## Setting the band gap of Al2SbP (R3m) by adjustment of the biaxial strain in the (11-20) plane

To find the biaxial strain in the (11-20) plane that brings the band gap of Al2SbP (R3m) to 0.54 eV within 0.02 eV, a series of r2SCAN+D3(BJ) calculations was run in GPAW 26.7.0. Before these calculations, the structures were relaxed using PBEsol. Calculations are, however, available only at -2.4, -1.6, -0.8 and 0 %, so the answer must be drawn from these settings alone.

The first run, at 0 %, gives 0.81 eV. At the extreme setting tried first, the value came out too high. This leaves only the settings on one side of it, and of these -1.6 % is the next to be tried, yielding 0.55 eV. The result lies within the tolerance, so no further runs are needed.